## Finding a crystal with a chosen volume per atom among crystals that contain boron

This part records a search among 10 crystals that contain boron for a volume per atom of 11.9 Å³, within 0.4 Å³. Each candidate was calculated on its own with PBE+D3(BJ) in the unnamed code. For all candidates the mean atomic mass was known beforehand, as listed here.

```
candidate,mean atomic mass (u)
Al3B5N8 (P3m1),15.4
Al3B5As8 (P3m1),45.9
Al3B5Sb8 (Pm),69.3
Al3B5Sb8 (P3m1),69.3
B5SbP6 (Amm2),30.1
Al2B2PN3 (Imm2),18.6
B5Sb3N8 (P3m1),33.2
Al3B5P8 (P3m1),23.9
ScBN2 (Cm),20.9
Al2B2P3N (Imm2),22.8
```

For crystals that contain boron, the earlier data suggest a pattern: the mean atomic mass and the volume per atom mostly rise together. So when I needed a larger volume per atom, I looked at candidates with a higher mean atomic mass.

For the first candidate, Al3B5P8, I obtained 15.4 Å³.

The result was above the target, so the next run was Al3B5N8, with its lower mean atomic mass of 15.4 u. It gave 10.0 Å³.

From a linear estimate through the last two results, the target lies near a mean atomic mass of 18.4 u. The closest remaining candidate is Al2B2PN3, at 18.6 u. It gave 11.6 Å³.

With this result within the tolerance, the search is over after three runs, and this is the crystal I was after.